**Identifying a crystal with a target volume per atom among crystals of space group C2/m that contain tellurium**

We sought, among 9 crystals of space group C2/m that contain tellurium, a crystal with a volume per atom of 23.7 Å³ to within 0.4 Å³. Candidates were calculated one after another with MACE-MPA-0 using MACE 0.3.16. The following table gives the known mean atomic mass of each candidate.

| candidate | mean atomic mass (u) |
|---|---|
| ZnPb5Te6 | 155.6 |
| SnPb4Te5 | 158.6 |
| Pb5Te2Se3 | 152.8 |
| W5Te8 | 149.2 |
| SnPb4Te4S | 149.0 |
| Mn3CrTe4 | 90.9 |
| SnPbTe2 | 145.3 |
| SrCa2Te3 | 91.8 |
| In4TeSeO4 | 73.0 |

Earlier results for crystals of space group C2/m that contain tellurium show that those with a higher mean atomic mass mostly have a larger volume per atom. This trend was used to guide the choice among the candidates.

We began with SnPb4Te4S, for which the volume per atom is 33.2 Å³.

As the result exceeds the target, we turned to a crystal with a lower mean atomic mass, namely Mn3CrTe4 (90.9 u), which yields 23.6 Å³.

The result lies within the tolerance, and this crystal is therefore the one sought.